To establish the strain along [0001] under uniaxial stress that gives GaInSbP (R3m) a transverse strain of 0.34 %, within 0.03 %, a series of PET-MAD-S 1.6 calculations is run in UPET 0.3.1. Calculations are available only at -1.6, -0.8, +0.8 and +1.6 %.

At +1.6 %, the starting point, the calculation gives −0.33 %. Because a crystal that is stretched in one direction usually shrinks across it, a value that is too low points to +0.8 % as the next setting. This run gives −0.17 %. The last two results, joined by a straight line, point to about −1.75 %. The nearest available setting is used, at −1.6 %, and gives 0.34 %. This is within the tolerance of the target, and the search ends here.